**Searching among crystals of three elements for a chosen elastic constant C13**

Which of 10 crystals of three elements has an elastic constant C13 of 70 GPa, within 5 GPa? To answer this, PET-MAD-S 1.6 calculations are run in UPET 0.3.1 on one candidate after another.

The following table collects the mean nearest-neighbour distance of every candidate, taken from earlier calculations.

| candidate | structure | mean nearest-neighbour distance (Å) |
|---|---|---|
| ZnAl4Cu | I422 | 2.543 |
| Zr4Ge3Sn | P3m1 | 2.702 |
| Al2CuPt | P3m1 | 2.514 |
| VMo2N3 | R32 | 2.132 |
| Cu2AgSb | P3m1 | 2.590 |
| SrHgBr3 | R3c | 3.026 |
| Al4CuMo | I4/mmm | 2.580 |
| LiInSe2 | P3m1 | 2.527 |
| Ta3VC2 | P3m1 | 2.141 |
| Re2MoO9 | P-3m1 | 1.863 |

Earlier results for crystals of three elements indicate that a larger mean nearest-neighbour distance mostly goes together with a lower elastic constant C13. The choice of candidates was based on this.

The first calculation is made for Al2CuPt and gives 93 GPa.

Since the result lies above the target, the next candidate should have a larger mean nearest-neighbour distance. This is Zr4Ge3Sn, with 2.702 Å, and its calculation gives 73 GPa.

Since this lies within the tolerance, the crystal in question is the one sought, and the search stops after two runs.